The aim is to find the pressure that brings the volume per atom of ZrPdF6 (R-3) to 13.5 Å³ within 0.1 Å³, using r2SCAN calculations performed in VASP 6.6.1. The available runs are restricted to the settings 0, 1.5, 3, 4.5 and 6 GPa.

The search starts at 0 GPa, where the result is 15.0 Å³. It is known that pressure lowers the volume per atom. With the present value too high, the appropriate next setting is 1.5 GPa, and it gives 14.0 Å³. The last step moved in the right direction but not far enough. The next run, at 3 GPa, goes further and gives 13.5 Å³. This meets the target: at 3 GPa, the result is 13.5 Å³.